For NaLiTaNbO6 (R3), the biaxial strain in the (0001) plane is varied until the band gap is 5.743 eV within 0.007 eV. Each run is a GLLB-SC calculation in GPAW. Relaxation was done separately, with PBE, ahead of these calculations. The settings open to us are limited to -2.4, -1.6, -0.8 and 0 %.

Starting at 0 %: 5.634 eV. −1.6 % comes next, because the first run, made at an extreme setting, gave too low a value and left settings on one side only. Result: 5.721 eV. The last change moved toward the target without reaching it, so −2.4 % is next and gives 5.758 eV. No available setting gives 5.743 eV within the tolerance. Between the neighbours −2.4 % and −1.6 % it would be reached at about −2.08 %, judging by a straight line through their results. Closest run: −2.4 %, 5.758 eV.

Runs described so far, listed in the order made:

\begin{tabular}{lr}
\hline
strain (\%) & band gap (eV) \\
\hline
0 & 5.634 \\
-1.6 & 5.721 \\
-2.4 & 5.758 \\
\hline
\end{tabular}